## A target volume per atom among crystals of space group C222

Which of 9 crystals of space group C222 has a volume per atom of 12.967 Å³, within 0.400 Å³? We calculate the volume per atom with LDA in the unnamed code, one candidate after another. Each candidate comes with a known mean atomic mass, collected in the table below.

```
candidate  mean atomic mass (u)
TaVSi4                       57
CoAuSn8                     121
TiFe3Ge8                     66
MnFe3Ge8                     67
Fe3ReGe8                     78
NiAuSn8                     121
AuPdSn8                     125
CuAuSn8                     121
W2MoSn6                     131
```

Earlier results for crystals of space group C222 show that those with a higher mean atomic mass mostly have a larger volume per atom. This guides the choice of candidates.

1. For the first candidate, Fe3ReGe8, the calculation yields 13.992 Å³.
2. The result is too high. A lower mean atomic mass points to MnFe3Ge8, with 67 u, and the calculation gives 13.398 Å³.
3. A straight line through the last two results puts the target at a mean atomic mass of about 59 u. Of the remaining candidates, TaVSi4 comes closest, with 57 u, and gives 13.181 Å³.

This crystal is the one the search looks for, so it ends here.